Problem: find the share of P replaced by Te for which the lattice parameter a of RuPSe (P2_1/c) is 6.085 Å, within 0.007 Å. Method: calculations with r2SCAN, carried out in the unnamed plane-wave code. Runs are possible at 0, 8.33, 12.5 and 25 % and at no other setting.

A first run is made at 0 %, and it gives 5.936 Å.

Next comes 8.33 %, which gives 5.982 Å. It is chosen because the first run, made at the extreme setting, gave a value that was too low, so only settings on the opposite side are left to try.

A linear estimate based on the last two runs gives about 27.0 %. Running at the nearest setting, 25 %, yields 6.083 Å.

The search is therefore complete after three runs, with the result within the tolerance.